Target band gap for MoSeS (P-3m1): search over biaxial strain in the (0001) plane

For MoSeS (P-3m1), the biaxial strain in the (0001) plane giving a band gap of 0.906 eV within 0.010 eV is located by calculations with GLLB-SC in GPAW 26.7.0. All structures were relaxed with PBE+D3(BJ) before these calculations. Calculations are available only at the following settings: 0, +1.2, +2.4 and +3.6 %.

Starting at 0 %, the calculation returns 0.940 eV. The first run used the extreme setting at one end of the available range, and its value was already too high. Only settings on one side of it could therefore bring the value down, and the next run used +2.4 %, which gave 0.813 eV.

A linear estimate based on the last two runs points to about +0.6 %, and the nearest available setting, +1.2 %, yields 0.912 eV. This lies within the tolerance of the target value, and the search ends here.